## TaSeN (P2_1/c): strain along [010] under uniaxial stress required for a target mean nearest-neighbour distance

Calculations with PET-MAD-S 1.6 in UPET determine at which strain along [010] under uniaxial stress the mean nearest-neighbour distance of TaSeN (P2_1/c) reaches 2.2978 Å within 0.0005 Å. Computations were restricted to -1.6, -0.8, 0, +0.8 and +1.6 %.

The calculation at 0 % comes first and gives 2.2921 Å.

As stretching a crystal usually moves its atoms apart and the result so far is too low, the search moves to +0.8 %, giving 2.2948 Å.

From a straight line through the last two results, the target lies at about +1.69 %. We run at +1.6 %, the nearest setting available, and obtain 2.2978 Å.

The result matches the target of 2.2978 Å within tolerance, and no further runs are needed.